**Screening crystals of 5 elements for a target band gap**

Among 8 crystals of 5 elements, the aim is to find one whose band gap is 6.1 eV, within 0.2 eV. Each candidate is calculated in turn with evGW0@PBEsol using VASP. The geometries come from an earlier relaxation with HSE06. The table below gives the mean atomic mass of every candidate, which is known in advance.

\begin{tabular}{lrr}
\hline
candidate & structure & mean atomic mass (u) \\
\hline
Na2InH4O4F & P4/nmm & 20.65 \\
Al3Ga3Sb2As3P & Cm & 65.78 \\
Na2InH4ClO4 & P4/nmm & 22.02 \\
ZnGa2CdCu2S6 & P1 & 53.06 \\
Na2InH4BrO4 & P4/nmm & 25.73 \\
YScAlInN4 & P2/m & 41.46 \\
Na2InH4IO4 & P4/nmm & 29.64 \\
Al3B3SbP2N3 & P31m & 28.26 \\
\hline
\end{tabular}

In earlier results for crystals of 5 elements, mean atomic mass and band gap have mostly moved in opposite directions, a higher mean atomic mass going with a smaller band gap. This helps decide which candidate to try.

1. The first candidate is Al3B3SbP2N3, with a band gap of 1.4 eV.
2. The value falls short of the target. Next is Na2InH4ClO4, which has a lower mean atomic mass (22.02 u), and it gives 6.5 eV.
3. That is too high, so a crystal with a higher mean atomic mass comes next: Na2InH4BrO4, whose mean atomic mass is 25.73 u. It gives 6.1 eV.

That matches the target of 6.1 eV, and the search stops with this crystal.